Task: find the volume per atom at which W (bcc) has a pressure of -5 GPa, within 1 GPa. The runs use PBEsol+D3(BJ) in VASP. The available settings are 15.214, 15.318, 15.628, 16.482 and 16.798 Å³, and no others.

Start at 15.318 Å³. The result is 1 GPa. The current value is too high. Physics tells us that a smaller volume means a higher pressure. This points to 16.482 Å³, which gives -21 GPa. The last two runs give a straight line. It reaches the target at about 15.64 Å³. We run at 15.628 Å³, the nearest setting, and get -5 GPa. This is within the tolerance of the target value. We stop here after three runs.